Tuning the ionisation energy of Li4CdP2 (R-3m) by thickness of a film with (11-20) faces

The ionisation energy of Li4CdP2 (R-3m) should come to 4.41 eV, within 0.01 eV. I search over the thickness of a film with (11-20) faces, with r2SCAN in GPAW. I relaxed all crystal structures with PBE before these calculations. My choice is limited to 4.4, 6.6, 8.7 and 10.9 Å.

I start at 8.7 Å. It gives 4.39 eV. The result is too low. With only one point I do not know which way to move, so I run 10.9 Å: 4.41 eV. This is close enough to 4.41 eV. The search ends after two runs.